The minimum direct gap of 12 crystals that contain sulfur is calculated one candidate at a time, with HSE06 in VASP 6.6.1, until one reaches 3.02 eV within 0.20 eV. Structures were relaxed beforehand with r2SCAN. Known mean atomic mass of the candidates:

```
candidate   structure  mean atomic mass (u)
MgS            P6_3mc                  28.2
AlAgS2           Amm2                  49.7
HfP2S6           Fdd2                  48.1
SrS         rock salt                  59.8
Cd3SeS2          P3m1                  80.1
Zn2BeSe2S        P3m1                  55.0
CuBiS2          I-42d                  84.2
Hg3SeS2            Cm                 124.1
CuBS2           I-42d                  34.6
In3CuSb2S2      P-4m2                  89.5
CaMgS2         P4/mmm                  32.1
Na2Al2SeS3         C2                  34.4
```

Within crystals that contain sulfur, earlier results show mean atomic mass and minimum direct gap mostly moving in opposite directions, a higher mean atomic mass with a smaller minimum direct gap. This guides the search.

Starting with Hg3SeS2 gives a minimum direct gap of 0.17 eV. The value lies below the target, so Cd3SeS2 is chosen for its lower mean atomic mass, 80.1 u. It yields 1.71 eV. Drawing a straight line through the two most recent results points to a mean atomic mass of roughly 42.7 u. Among the candidates left, HfP2S6 lies closest, at 48.1 u, and its calculation returned 3.38 eV. Following a linear estimate, the target should lie at a mean atomic mass of about 55.0 u. No remaining crystal is closer to this than Zn2BeSe2S, at 55.0 u. Its result is 3.08 eV. That is close enough to the target, and this crystal is the one looked for.